We search 13 crystals of space group P4/mmm that contain phosphorus for one with an elastic constant C11 of 141 GPa, within 10 GPa. Each candidate is calculated separately with PBEsol in VASP 6.6.1.

Earlier calculations give the volume per atom of each candidate. They are listed below.

```
candidate	volume per atom (Å³)
CaMg2PN	16.359
CaYPS	22.164
ZrZn4As2P2	19.241
Al2SbP	19.788
Zr2PC	15.451
Mg6SbPN2	15.318
SrCaPI	29.991
SrCaPBr	27.513
AlPt5P	14.766
BaSrPCl	30.573
KMg4As2P	24.307
BaTaPO2	16.892
BaNbPO2	16.909
```

Earlier results for crystals of space group P4/mmm that contain phosphorus show that a larger volume per atom mostly goes with a lower elastic constant C11. This guides the choice. We start with KMg4As2P, which gives 87 GPa. Too low. Next is CaYPS, whose volume per atom is smaller, at 22.164 Å³. The result is 143 GPa. The result meets the target of 141 GPa, so this is our crystal.